Calculations with PBEsol in CP2K were made to find at which pressure the volume per atom of BaSe (rock salt) would come to 31.3 Å³, with a tolerance of 0.3 Å³. No settings other than 0, 2, 4 and 8 GPa could be used for the runs.

The value obtained in the first run, at 0 GPa, was 36.4 Å³. Because pressure lowers the volume per atom, and the value up to this point was too high, 2 GPa was taken as the next setting. It yielded 34.7 Å³. Since the last step had moved toward the target without reaching it, the search went on to 4 GPa. This gave 33.4 Å³. A straight line through the two most recent runs met the target at roughly 7.2 GPa. Since 8 GPa was the nearest available setting, it was taken next. It gave 31.3 Å³. The result was therefore close enough to the target of 31.3 Å³, and no further runs were made.

The following table gathers all the runs in the order in which they were made.

```
pressure (GPa)  volume per atom (Å³)
0                               36.4
2                               34.7
4                               33.4
8                               31.3
```